Target: an effective hole mass of 0.164 mₑ, within 0.030 mₑ. Candidates: 11 crystals of space group P3m1. Each is calculated in turn with PBEsol, using CP2K. From earlier calculations, the candidates have the following minimum direct gaps:

```
candidate   minimum direct gap (eV)
Mg4CdS5                         2.0
YScGaN3                         1.7
SrZn2AsP                        0.4
Si3PbC4                         1.6
Al6SbAs3P2                      0.3
SrZrCO                          1.6
LuScO3                          3.9
Al2InAs2P                       0.8
YAl4BN6                         2.5
ZrSi7C8                         1.0
Zr2HfPb3O9                      2.8
```

The choice uses a trend from earlier results for crystals of space group P3m1: where the minimum direct gap is larger, the effective hole mass is mostly larger.

For YAl4BN6, the first candidate, the effective hole mass is 0.909 mₑ.

Too high, so next a crystal with a smaller minimum direct gap: SrZn2AsP, at 0.4 eV. It gives 0.153 mₑ.

With this result the target 0.164 mₑ is met, and this crystal is the answer.